Calculations with PBE+D3(BJ) in Quantum ESPRESSO are used to determine the number of layers at which the electron affinity of Ge2CO2 (I-4m2) equals 5.903 eV, within 0.010 eV. Calculations are available only at the following settings: 1, 2, 3 and 5 layers.

Run 1 is made at 1 layer and gives 5.794 eV. The first run used the extreme setting at one end of the available range, and its value was already too low. Only settings on one side of it could therefore raise the value, and the next run used 3 layers, which gave 5.947 eV.

Since the results at 1 layer and 3 layers bracket the target, a run is made at 2 layers, which lies between them. It gives 5.903 eV. The result agrees with the target of 5.903 eV within the tolerance, so no further runs were made.

For reference, the runs are tabulated below in the order in which they were made.

| layers | electron affinity (eV) |
|---|---|
| 1 | 5.794 |
| 3 | 5.947 |
| 2 | 5.903 |